The question is this. At which thickness of a hydrogen-capped film with (100) faces does the electron affinity of SiSn (Pmma) reach 3.87 eV, within 0.03 eV? Calculations with LDA in SIESTA will answer it. Only the settings 4.1, 8.3, 12.4 and 16.6 Å can be computed. Values between them are not available.

At 8.3 Å, the starting point, the value is 3.49 eV. The value is below the target. The direction to move is not yet known, so we try 12.4 Å. The result is 3.73 eV. The value approached the target without reaching it. We therefore go on to 16.6 Å, which yields 3.88 eV. The target of 3.87 eV is thus met. The search required three runs.